The aim is to find, among 8 crystals with the zinc-blende structure, one whose band gap is 2.7 eV to within 0.2 eV. Each candidate is calculated in turn with r2SCAN+rVV10, using the unnamed plane-wave code. Below is the mean nearest-neighbour distance of each candidate, as found in earlier calculations.

| candidate | mean nearest-neighbour distance (Å) |
|---|---|
| SiC | 1.8846 |
| BiI | 3.2217 |
| BN | 1.5618 |
| BAs | 2.0677 |
| InGe | 2.6490 |
| AlN | 1.8900 |
| BSb | 2.2668 |
| SiGe | 2.3954 |

For crystals with the zinc-blende structure, earlier calculations suggest that the mean nearest-neighbour distance and the band gap tend to move in opposite directions: a larger mean nearest-neighbour distance mostly means a smaller band gap. That guides which candidate to try.

Our first calculation is for AlN and gives 3.9 eV.

Being too high, this points towards a larger mean nearest-neighbour distance. The candidate BSb, with a mean nearest-neighbour distance of 2.2668 Å, gives 0.8 eV.

From a straight line through the last two results, the target lies at a mean nearest-neighbour distance of about 2.0359 Å. The best match left is BAs, with 2.0677 Å, and it gives 1.3 eV.

No candidate left to try has a mean nearest-neighbour distance between 1.8900 Å and 2.0677 Å, which is where the results so far and the search rule place the wanted crystal. The search therefore ends without finding it. For reference, the closest value was 3.9 eV, for AlN.